Calculations with LDA in VASP are used to find, among 14 crystals that contain gallium, a crystal whose formation energy equals -0.2035 eV/atom to within 0.0500 eV/atom. Only one candidate is calculated at a time.

The following table gives the known mean atomic mass of each candidate.

| candidate | structure | mean atomic mass (u) |
|---|---|---|
| GaCuTeSe | I2_12_12_1 | 84.96 |
| Ga2InN3 | P3m1 | 49.38 |
| Ba2GaSbS6 | Fm-3m | 65.85 |
| Ga2TeSe | P-3m1 | 86.50 |
| AlGaSbP | Pm | 62.36 |
| GaAlSb2 | Ima2 | 85.06 |
| AlGaIn2O6 | P-6m2 | 42.23 |
| AlGa4As5 | Cm | 68.05 |
| GaCu | P3m1 | 66.63 |
| AlGa4InSb6 | Pm | 95.94 |
| ScGaInN3 | P2_1 | 45.25 |
| Ga2B3P3N2 | Cm | 29.28 |
| YScGaN3 | Imm2 | 40.93 |
| Ga5InAs3P3 | P3m1 | 65.09 |

Candidates were chosen with reference to earlier results for crystals that contain gallium, which show that a higher mean atomic mass mostly goes with a higher formation energy. The first candidate is YScGaN3, for which a formation energy of -1.4660 eV/atom is obtained. With the result below the target, GaAlSb2 is selected next for its higher mean atomic mass of 85.06 u. This yields -0.1247 eV/atom. Based on a straight line through the last two values, the target lies at a mean atomic mass of approximately 82.47 u. The closest candidate not yet calculated is GaCuTeSe, at 84.96 u, and its result is -0.3223 eV/atom. No further candidate was identified. On the basis of the calculated values and the rule applied throughout the search, a mean atomic mass between 84.96 u and 85.06 u would be required, and no untried crystal lies in this range. The closest value obtained was -0.1247 eV/atom, for GaAlSb2.